Target: an ionisation energy of 4.33 eV ± 0.10 eV, sought among 11 films that contain yttrium. Each candidate is a separate PBEsol calculation in GPAW.

Values of band gap from earlier calculations are listed for every candidate below.

| candidate | crystal structure | film | band gap (eV) |
|---|---|---|---|
| Y2ScInN4(110) | P4mm | 9.5 Å | 1.1 |
| YTlBr4(010) | Cmmm | 5.2 Å | 3.2 |
| KYF4(11-20) | R-3m | 7.9 Å | 6.5 |
| Y2HfO5(001) | Cmcm | 16.1 Å | 3.2 |
| BaLaYHfO6(001) | – | 9 Å, Y at the surface | 3.3 |
| YAgTe2(100) | P-42_1m | 6.9 Å | 1.3 |
| Y2SeC(11-20) | – | 7 Å, Se at the surface | 0.7 |
| YCuSO(11-20) | R3m | 5.7 Å | 1.5 |
| Y4InN5(010) | Immm | 7.3 Å | 0.8 |
| LaYO3(010) | C2/m | 3.8 Å | 2.9 |
| La2LuYO6(11-20) | P3m1 | 7.5 Å | 2.9 |

Among films that contain yttrium, a larger band gap has mostly gone with a higher ionisation energy in earlier results. The search used this as a guide.

Starting with BaLaYHfO6(001), the calculated ionisation energy is 4.83 eV.

The value is above the target, so LaYO3(010) is chosen for its smaller band gap of 2.9 eV. Its result is 4.32 eV.

As this is close enough to the target of 4.33 eV, no further crystals were examined.